For KTlS2 (R-3m), the volume per atom depends on biaxial strain in the plane normal to [001]. The aim is a value of 24.41 Å³, within 0.10 Å³. The calculations are done with PBEsol in the unnamed code. The settings at which a calculation may be performed are restricted to -2.23, -1.47, 0 and +4.27 %.

A first calculation at 0 % gives 24.86 Å³. So far the result was too high. It is known that stretching a crystal usually gives it more volume. That pointed to -2.23 % as the next setting. The run gave 24.17 Å³. A linear estimate puts the target near -1.45 %. The nearest setting available is -1.47 %. There the result is 24.41 Å³. The target is 24.41 Å³, and this is within the tolerance. We stop here.